Here the task is to tune the pressure until the mean nearest-neighbour distance of ErGa3 (Cu3Au type) is 2.852 Å, within 0.007 Å. The runs are done with AM05+U in VASP 6.6.1. Keep in mind that runs exist for 0, 5, 10 and 15 GPa only.

The calculation at 0 GPa comes out at 2.947 Å. We move to 5 GPa, since the value so far is too high and pressure usually brings the atoms closer together. This run gives 2.892 Å. Drawing a straight line through the last two results, we expect the target at about 8.6 GPa. We run at the closest available setting, 10 GPa, and get 2.848 Å. This is within the tolerance, so the search ends here.